Setting the density of AlGaIn2O6 (R3) through the strain along [0001] under uniaxial stress

This section describes how I searched for the strain along [0001] under uniaxial stress at which the density of AlGaIn2O6 (R3) equals 6.505 g/cm³ within 0.006 g/cm³, with calculations at the PBEsol level in VASP. Only -1, 0, +1 and +2 % can be used as settings.

I started at 0 %, which gives 6.584 g/cm³. At this point the result was too high. It is known that stretching a crystal usually lowers its density, so the next run used +1 % and gave 6.548 g/cm³.

A linear estimate from the last two points gives about +2.2 %, so I chose the nearest available setting, +2 %. This yields 6.508 g/cm³. That is close enough to the target of 6.505 g/cm³, and no further runs were needed.